This search targets a lattice parameter a of 3.147 Å, within 0.020 Å, for NiO2 (P-3m1), varying the share of Ni replaced by Pt. All runs use rev-vdW-DF2 in VASP 6.6.1. Runs can be performed at 0, 25, 50, 75 and 100 %, and at no other setting.

Run 1 is made at 0 % and gives 2.812 Å. The first run used the extreme setting at one end of the available range, and its value was already too low. Only settings on one side of it could therefore raise the value, and the next run used 25 %, which gave 2.904 Å. The linear estimate from the last two runs is about 91 %. The run is made at 100 %, the nearest available setting, and gives 3.151 Å. This meets the target within the tolerance. In total, three runs were needed.